Our task is to find a crystal. It should have a formation energy of −0.477 eV/atom, within 0.100 eV/atom. The candidates are 12 crystals of three elements, and we calculate them one by one with LDA in VASP 6.6.1.

The table below lists the mean atomic mass of every candidate. These values are already known.

<table>
<tr><th>candidate</th><th>structure</th><th>mean atomic mass (u)</th></tr>
<tr><td>Zr2Ru3N5</td><td>R-3m</td><td>56</td></tr>
<tr><td>Ni2PdSi3</td><td>P4mm</td><td>51</td></tr>
<tr><td>LaScO3</td><td>P-6m2</td><td>46</td></tr>
<tr><td>LaMg2Cu9</td><td>P6_3/mmc</td><td>63</td></tr>
<tr><td>InNi6Sn</td><td>P-6m2</td><td>73</td></tr>
<tr><td>SrHfP2</td><td>R-3m</td><td>82</td></tr>
<tr><td>K5TeCl3</td><td>P-62m</td><td>48</td></tr>
<tr><td>CaMnO3</td><td>Pnma</td><td>29</td></tr>
<tr><td>Nb2Al3Pt</td><td>P6_3/mmc</td><td>77</td></tr>
<tr><td>Rb5SeCl3</td><td>P-62m</td><td>68</td></tr>
<tr><td>GeBi2Te4</td><td>I-4m2</td><td>143</td></tr>
<tr><td>Ge2Bi2Te5</td><td>Cm</td><td>133</td></tr>
</table>

Earlier work on crystals of three elements gives us a hint. If the mean atomic mass is higher, the formation energy is mostly higher as well. We follow this hint when choosing.

The first candidate is LaMg2Cu9. Its formation energy comes out as −0.154 eV/atom.

The target is lower than this. We move to a crystal with a lower mean atomic mass. That is Ni2PdSi3, at 51 u. The result is −0.527 eV/atom.

Here we have found the crystal we were looking for. No more candidates need checking.